Goal: a minimum direct gap of 0.987 eV, within 0.090 eV, among 8 crystals that contain sodium. One candidate per run, calculated with PBE in SIESTA. Geometries were relaxed with PBEsol in a preceding step.

Each candidate is listed with its known mean atomic mass:

```
candidate             mean atomic mass (u)
NaTaNbAgO6 (R3)                       50.1
Na2PbO2 (P2_12_12_1)                  57.0
Na3Li3I2Cl4 (P2/m)                    40.4
Cs2NaScF6 (Fm-3m)                     44.8
Na6ICl5 (Cmmm)                        36.8
Na2TaNbO6 (R3)                        41.6
NaBiS2 (Fdd2)                         74.0
NaVO3 (C2/c)                          24.4
```

For crystals that contain sodium, the minimum direct gap is mostly smaller where the mean atomic mass is higher, according to earlier results. The next candidate is chosen on this basis.

The search starts with Cs2NaScF6, whose minimum direct gap comes out as 6.993 eV.

To lower the result, NaBiS2 is tried, with a higher mean atomic mass of 74.0 u. It gives 1.028 eV.

This is the crystal being looked for. The search ends after two runs.